We want to find the biaxial strain in the (100) plane that brings the volume per atom of NaZnSiHO4 (P2_12_12_1) to 11.77 Å³, give or take 0.02 Å³, using PBEsol in Quantum ESPRESSO. Runs can be done at 0, +0.75, +1.5 and +2.25 %, but not at any setting in between or beyond.

At 0 %, the first result is 11.54 Å³. So far the value is too low. Since stretching a crystal usually gives it more volume, the next setting to try is +1.5 %, which gives 11.77 Å³. That is close enough to the target of 11.77 Å³, so the search ends after two runs.